We search 10 crystals of four elements for one with a formation energy of -2.8797 eV/atom, within 0.1000 eV/atom, and calculate the formation energy with PBE in VASP 6.6.1 for one candidate at a time.

For each candidate, the mean nearest-neighbour distance is already known from earlier calculations:

| candidate | structure | mean nearest-neighbour distance (Å) |
|---|---|---|
| Cs2ZrWCl6 | P-3m1 | 2.7650 |
| TiAl2GaSb4 | P-4m2 | 2.7041 |
| InCuAgPd | P3m1 | 2.7407 |
| TlBiTeSe | C2/m | 3.1154 |
| LaYCr2O6 | P4/mmm | 2.0793 |
| Ti2TaNbCo12 | I4/mmm | 2.5423 |
| NbWCN | P3m1 | 2.1937 |
| LuNbSi2O8 | I-4m2 | 1.7244 |
| TiTa2NbO8 | C2/m | 2.0326 |
| MgZnGe2O4 | Cmmm | 2.1693 |

The search relies on earlier results for crystals of four elements, in which a larger mean nearest-neighbour distance mostly comes with a higher formation energy. The search begins with TlBiTeSe. Its formation energy is -0.3738 eV/atom. The result is too high, so we move to a crystal with a smaller mean nearest-neighbour distance: NbWCN, with 2.1937 Å. It gives -0.4068 eV/atom. To bring the value down, we take LuNbSi2O8, a crystal with a smaller mean nearest-neighbour distance of 1.7244 Å. The result is -2.8919 eV/atom. This crystal is the one the search looks for, so it ends here.